### Finding the strain along [010] under uniaxial stress that gives BaSrTi2O6 (Cm) its target minimum direct gap

We want the strain along [010] under uniaxial stress at which the minimum direct gap of BaSrTi2O6 (Cm) comes to 2.114 eV, give or take 0.005 eV. Calculations with PBEsol in Quantum ESPRESSO should tell us. For this study, runs are limited to -1.5, -1, -0.5 and 0 %, with nothing in between.

We start at 0 % and get 2.087 eV. The starting run used an end-of-range setting, and the result undershot. Only one side is left to try, so −0.5 % comes next, with a result of 2.116 eV. The search ends here, since this is within the tolerance. Total: two runs.